Ge (Ia-3): finding the biaxial strain in the (111) plane that gives the wanted mean nearest-neighbour distance

I wanted the biaxial strain in the (111) plane at which Ge (Ia-3) has a mean nearest-neighbour distance of 2.4756 Å, to within 0.0007 Å. To find it, I ran PET-OMat-S in UPET. The only settings available for runs are -3, -2, -1 and 0 %.

I began with -1 % and got 2.4804 Å.

The result so far is too high. Since stretching a crystal usually moves its atoms apart, I moved to -2 %, which gives 2.4757 Å. That is close enough to 2.4756 Å, so I ended the search here.